At which biaxial strain in the (001) plane does the mean nearest-neighbour distance of HfTi2VO8 (P-4m2) reach 1.9757 Å, within 0.0010 Å? We answer this with PET-OMat-S calculations in UPET. The settings you can choose from are 0, +1.2, +2.4 and +3.6 %, and nothing in between can be run.

Our first run is at 0 %. The result is 1.9777 Å. With +2.4 %, the next run gives 1.9630 Å. This is the only direction left, because the first run used the last setting at one end of the range and its value was too high. The target lies between the results at 0 % and +2.4 %, so the next run is at +1.2 %, between the two. It gives 1.9753 Å. This is within the tolerance, so the search ends here. By interpolation, the setting for exactly 1.9757 Å is about +1.00 %.